Which of 14 films that contain cadmium has an ionisation energy of 5.92 eV, within 0.03 eV? The ionisation energy is calculated for one candidate at a time with PBE in VASP 6.6.1.

Previous calculations have determined the band gap of each candidate. These values are collected in the table below.

```
candidate         crystal structure    film  band gap (eV)
Zn4CdS5(100)                  I-4m2   3.9 Å            2.4
MgZnCd2Te4(010)                  Cm   6.9 Å            1.7
MgZnCdTe3(11-20)               P3m1   4.5 Å            2.3
CdPbSeS(11-20)                  R3m  10.6 Å            1.6
V2Cd2O7(110)                   C2/m  16.6 Å            2.5
CdSe(110)               zinc blende   6.6 Å            1.5
HfAl2CdO6(11-20)              P-3m1   6.8 Å            2.2
Zn2Cd3TeSe4(010)                 Cm   4.3 Å            2.0
ZnCd2Se3(100)                 I-4m2   4.3 Å            1.9
CdHg2Te2S(11-20)               P3m1   9.1 Å            0.9
BeCd2Se2S(010)                 Imm2  18.4 Å            1.2
MgCdS2(11-20)                  R-3m   3.8 Å            1.6
BaCd2BiSb(11-20)               P3m1   7.4 Å            0.2
Zn2CdSe3(11-20)                P3m1   8.3 Å            1.6
```

Previous results for films that contain cadmium point to a common trend, in which candidates with a larger band gap mostly have a higher ionisation energy. This trend is used to pick the next candidate. The search begins with CdPbSeS(11-20), which gives 5.21 eV. Since the value is too low, a candidate with a larger band gap is chosen next. This is HfAl2CdO6(11-20), whose band gap is 2.2 eV, and its result is 5.49 eV. To bring the value up, the next candidate should have a larger band gap. The choice is V2Cd2O7(110), at 2.5 eV, which gives 7.15 eV. The last two results, joined by a straight line, meet the target at a band gap of about 2.3 eV. Of the remaining crystals, MgZnCdTe3(11-20) (2.3 eV) is closest. It gives 5.58 eV. From the last two points, a straight line predicts a band gap of roughly 2.3 eV. The nearest remaining crystal is Zn4CdS5(100), with 2.4 eV. It yields 5.94 eV. This value matches 5.92 eV within the tolerance, so this crystal is the one that was looked for.